For 8 films that contain silicon, the ionisation energy is computed candidate by candidate with PBEsol in Quantum ESPRESSO until one reaches 6.20 eV within 0.06 eV. For each candidate, the mean nearest-neighbour distance is available from earlier calculations and is given in the table below.

```
candidate        crystal structure                               film  mean nearest-neighbour distance (Å)
In2Si2O7(110)                 C2/m                             10.4 Å                                 1.72
TiSiO4(100)                 Pmn2_1                              8.4 Å                                 1.73
ZnSiN2(11-20)                  R3m                              9.2 Å                                 1.76
Si3Br(111)                       –  10 Å, H-capped, Br at the surface                                 2.29
Si6SnC(11-20)                  R3m                              3.7 Å                                 2.12
V2SiS2N2(11-20)              P-6m2                              6.0 Å                                 1.95
Si3Ge5C2(11-20)                R3m                              3.6 Å                                 2.04
LiSiNO(100)                 Pca2_1                              7.8 Å                                 1.69
```

Among films that contain silicon, previous calculations indicate that those with a larger mean nearest-neighbour distance mostly have a lower ionisation energy, which is used to select the next candidate.

The first candidate, Si3Br(111), gives an ionisation energy of 5.35 eV. The value falls short of the target. Si6SnC(11-20), whose mean nearest-neighbour distance is smaller at 2.12 Å, is calculated next. It gives 4.74 eV. Si6SnC(11-20) departs from the assumed trend, so factors other than mean nearest-neighbour distance also contribute. The search continues. Being below the target, the result calls for a smaller mean nearest-neighbour distance. The next candidate, TiSiO4(100) at 1.73 Å, gives 6.22 eV. As this result lies within tolerance of the target value, this crystal is the one sought.